## Selecting from crystals of space group P6_3/mmc by density

This search covers 12 crystals of space group P6_3/mmc, and the aim is a density of 10.8 g/cm³ within 0.3 g/cm³. Candidates are calculated one by one with PBE+D3(BJ) in the unnamed plane-wave code.

The following table gives the mean atomic mass of each candidate, which is already known.

```json
[
  {"candidate": "HfB4", "mean atomic mass (u)": 44.3},
  {"candidate": "K", "mean atomic mass (u)": 39.1},
  {"candidate": "Ag", "mean atomic mass (u)": 107.9},
  {"candidate": "Si", "mean atomic mass (u)": 28.1},
  {"candidate": "Cr", "mean atomic mass (u)": 52.0},
  {"candidate": "InSe", "mean atomic mass (u)": 96.9},
  {"candidate": "GeCl2", "mean atomic mass (u)": 47.8},
  {"candidate": "Al2O3", "mean atomic mass (u)": 20.4},
  {"candidate": "Na", "mean atomic mass (u)": 23.0},
  {"candidate": "Ti3Al", "mean atomic mass (u)": 42.6},
  {"candidate": "V", "mean atomic mass (u)": 50.9},
  {"candidate": "Ga", "mean atomic mass (u)": 69.7}
]
```

The choice draws on earlier results for crystals of space group P6_3/mmc: those with a higher mean atomic mass mostly show a higher density. First in line is Si, whose density is 2.3 g/cm³. Since the result is below the target, the next candidate has a higher mean atomic mass. The choice is Ag (107.9 u), which gives 10.6 g/cm³. This crystal is the one the search was looking for, found after two runs.